Calculations with the unnamed code at the PBEsol level were carried out candidate by candidate to find which of 12 crystals that contain germanium has an effective electron mass of 0.330 mₑ within 0.020 mₑ. Earlier calculations provide the minimum direct gap for every candidate, as summarized below.

| candidate | structure | minimum direct gap (eV) |
|---|---|---|
| Mg2SiGeO6 | C2/m | 3.63 |
| SiGeO4 | P2 | 4.26 |
| Be2GeSnAs4 | I-4 | 0.83 |
| Ge2PbTe2Se | P1 | 0.58 |
| BaZr2GeO6 | Pmm2 | 3.35 |
| SiGe3O8 | C2 | 3.74 |
| Mg2SiGeO6 | R3 | 4.80 |
| MgGePN | P3m1 | 1.82 |
| SiGeO4 | P6_3 | 4.42 |
| HfGeO4 | F-43m | 4.62 |
| Mg2Ge2Sb3P | C2 | 0.51 |
| GeO2 | P2_1/c | 3.08 |

In earlier results for crystals that contain germanium, crystals with a larger minimum direct gap mostly had a larger effective electron mass as well, which guides the selection here. For the first candidate, Mg2Ge2Sb3P, the calculation gives 0.069 mₑ. The value lies below the target, and the next candidate, MgGePN, has a larger minimum direct gap of 1.82 eV. It yields 0.317 mₑ. As this value agrees with 0.330 mₑ within the tolerance, this is the crystal sought, and the search ends here.